Search for a target effective electron mass among crystals of space group P4/mmm

The question is which of 14 crystals of space group P4/mmm has an effective electron mass within 0.020 mₑ of 0.313 mₑ. PBE calculations in SIESTA 5.4.2 are done for one candidate at a time. The geometries were taken from earlier relaxations with r2SCAN. The table below lists the band gap of each candidate, taken from earlier calculations.

| candidate | band gap (eV) |
|---|---|
| Cs2ZnPbBr6 | 1.1 |
| SrCaZr2O6 | 3.3 |
| SrSn2PbO6 | 1.1 |
| Ba2TaInO6 | 0.8 |
| Mg2ScNbO6 | 1.0 |
| Ba4Sn5PbO15 | 0.7 |
| SrCaTi2O6 | 1.9 |
| HfSnSO2 | 0.7 |
| SrCaHf2O6 | 3.7 |
| Sr3Hf2SnO9 | 2.9 |
| ScPb2SbO6 | 2.2 |
| SrCaSn2O6 | 1.4 |
| Ba2SrTi3O9 | 1.8 |
| Ba2HfTiO6 | 2.3 |

The choice was guided by earlier results for crystals of space group P4/mmm, in which a larger band gap mostly comes with a larger effective electron mass.

The first candidate is Ba2HfTiO6, with an effective electron mass of 0.627 mₑ. The value is above the target, and Ba4Sn5PbO15, with a smaller band gap of 0.7 eV, is tried next. It gives 0.168 mₑ. Since the value is too low, the next candidate should have a larger band gap. SrCaSn2O6 (1.4 eV) is chosen and gives 0.202 mₑ. Because the result is too low, ScPb2SbO6 is calculated next, as its band gap of 2.2 eV is larger. It gives 0.301 mₑ. The result matches the target of 0.313 mₑ, so this is the crystal sought. The search took four runs.